The question was which of 14 crystals with the rock-salt structure had a minimum direct gap of 4.9 eV, within 0.2 eV. We calculated the minimum direct gap one candidate at a time, with optB88-vdW in CP2K.

The table shows the mean nearest-neighbour distance of the candidates, as found in earlier calculations.

| candidate | mean nearest-neighbour distance (Å) |
|---|---|
| PbS | 3.04 |
| NaH | 2.40 |
| SrSe | 3.14 |
| BaO | 2.79 |
| LiF | 2.03 |
| CaS | 2.85 |
| RbBr | 3.44 |
| BaSe | 3.34 |
| LiBr | 2.74 |
| NaF | 2.32 |
| BaS | 3.21 |
| SnTe | 3.25 |
| KH | 2.80 |
| PbTe | 3.33 |

Among crystals with the rock-salt structure, a larger mean nearest-neighbour distance had mostly gone with a smaller minimum direct gap in earlier results. We used this to choose.

1. First came NaF. Its minimum direct gap was 6.4 eV.
2. Too high. The next candidate needed a larger mean nearest-neighbour distance. NaH had 2.40 Å and gave 4.9 eV.

This was the one. It met the target of 4.9 eV, and the search ended after two runs.